The longitudinal speed of sound of crystals that contain lead and the selection of a candidate

In this section, 11 crystals that contain lead were searched for one with a longitudinal speed of sound of 5.00 km/s to within 0.10 km/s. The runs were made one after another with MACE-MPA-0 in MACE.

For each candidate, the volume per atom was available from previous calculations, as the table shows.

| candidate | structure | volume per atom (Å³) |
|---|---|---|
| Si10GePb | Cm | 22.06 |
| Mg2CdPb | Pmm2 | 24.35 |
| SiGeSnPb2C3 | Pmm2 | 18.64 |
| Si5PbN8 | Pm | 11.58 |
| Nb3SnPb2O9 | P4/mmm | 13.94 |
| Si5GePb2 | Cm | 25.28 |
| Mg2Pb2Te3Se | Pmmm | 30.12 |
| Ba4Zr2SnPbO12 | I4/mmm | 15.48 |
| Ru4Si3Pb | R3 | 15.00 |
| Ti4Pt4SnPb3 | P-43m | 20.99 |
| Sc3PbB | Pm-3m | 20.59 |

Previous results had indicated that, among crystals that contain lead, a larger volume per atom usually meant a lower longitudinal speed of sound, and candidates were chosen with this in view.

Starting with Nb3SnPb2O9, the calculation gave 5.73 km/s. The value lay above the target. The next candidate therefore had a larger volume per atom: Ba4Zr2SnPbO12, with 15.48 Å³, which gave 5.85 km/s. For Ba4Zr2SnPbO12, the value moved away from the target rather than toward it. This showed that the volume per atom did not decide everything, and the search was continued. As the value was above the target, Sc3PbB was calculated next, having a larger volume per atom, 20.59 Å³. It gave 4.95 km/s. The crystal examined last was accordingly the one being looked for.